## Identifying a crystal with a given volume per atom among crystals that contain lanthanum

Among 11 crystals that contain lanthanum, the crystal with a volume per atom of 22.0 Å³, within 0.4 Å³, was searched for by calculating candidates individually with PBEsol in the unnamed code.

For each candidate the mean atomic mass is already available, and the values are listed below.

| candidate | structure | mean atomic mass (u) |
|---|---|---|
| LaAg2 | Imma | 118.2 |
| La2LuYO6 | Pm | 63.8 |
| LaIn2BiO6 | R32 | 67.4 |
| LaCeRu2Sn2 | P-6m2 | 119.8 |
| La2ScAlO6 | P4/mmm | 44.6 |
| La4Se3S | Pm-3m | 103.1 |
| LaYAl2O6 | P-3m1 | 37.8 |
| LaYSc2O6 | P4/mmm | 41.4 |
| La2ZrFeS6 | Fm-3m | 61.7 |
| La2Ag17 | R-3m | 111.1 |
| La2TiInO6 | R-3 | 53.7 |

In previous work on crystals that contain lanthanum, crystals with a higher mean atomic mass were found for the most part to have a larger volume per atom. This observation informed the order in which candidates were examined.

The initial candidate was La2TiInO6, whose volume per atom came out at 13.0 Å³.

To raise the value, a candidate with a higher mean atomic mass was selected. La2Ag17, with 111.1 u, gave 19.1 Å³.

Since the value was too low, LaCeRu2Sn2 was calculated next, its mean atomic mass of 119.8 u being higher. The result was 21.8 Å³.

This crystal thus satisfies the target of 22.0 Å³ and concludes the search.